Target: volume per atom of Ti6CN5 (P2/m) equal to 9.49 Å³, tolerance 0.01 Å³. Variable: biaxial strain in the (001) plane. Method: GFN1-xTB. Program: tblite 0.8.0. Runs are available only at the following settings: 0, +0.8, +1.6 and +2.4 %.

At 0 %, the calculated value is 9.32 Å³.

Because stretching a crystal usually gives it more volume, and the value obtained so far is too low, the search moves to +1.6 %. This run gives 9.49 Å³. This is within the tolerance, and the search ends.